Goal: find which of 10 crystals of space group P-6m2 has an elastic constant C44 of 187.42 GPa, within 3.00 GPa. We calculate the elastic constant C44 one candidate at a time with PET-OMat-S in UPET.

The mean nearest-neighbour distances of the candidates come from earlier calculations and are listed below.

```
candidate  mean nearest-neighbour distance (Å)
Ni2AsI                                  2.5123
Al2Ni7Sn2                               2.4214
ZrWB4                                   1.9796
NdFeCuSi3                               2.5270
Y2MnFeO6                                2.0231
W4MoN5                                  2.1907
MgHfCu2O4                               2.0596
TiNi6Si4                                2.3026
Al2Ni7Ge2                               2.3709
Al2Ni7Si2                               2.3395
```

Among crystals of space group P-6m2, a larger mean nearest-neighbour distance mostly goes with a lower elastic constant C44, according to earlier results. The search uses this to pick candidates.

We begin the search at Y2MnFeO6, which yields 90.44 GPa. Below target, so a smaller mean nearest-neighbour distance is next: ZrWB4 (1.9796 Å) gives 187.62 GPa. That matches 187.42 GPa, and the search ends with this crystal after two runs.